A search was made for the strain along [1-100] under uniaxial stress that brought the transverse strain of Ta2N (P-31m) to -0.63 %, within 0.07 %, using calculations with r2SCAN+SOC in the unnamed plane-wave code. The calculations were restricted to -2.4, -1.2, +1.2 and +2.4 %, and no other settings were available.

The search began at -1.2 %, where the result was 0.36 %. The current value was too high, and because a crystal that is stretched in one direction usually shrinks across it, the search turned to the side this implied. At +2.4 % the result was -0.65 %. This met the target of -0.63 % within the tolerance, and no further runs were made. Interpolated between the runs, a value of exactly -0.63 % corresponded to about +2.33 %.